We determine at what pressure the lattice parameter a of CuAgSn (I4mm) comes to 3.3696 Å within a tolerance of 0.0100 Å. The calculations are carried out with r2SCAN in VASP 6.6.1. Runs are available at 0, 4, 8 and 16 GPa and at no other setting.

Starting at 0 GPa, we obtain 3.5638 Å. As the current result is too high and pressure usually shortens the lattice parameters, the search continues on the side this indicates, with 4 GPa. That run gives 3.5025 Å. A linear estimate based on the two latest runs puts the target near 12.7 GPa. Running at 16 GPa, the nearest available setting, we obtain 3.3728 Å. This lies within the tolerance around the target of 3.3696 Å, so the search ends here after three runs.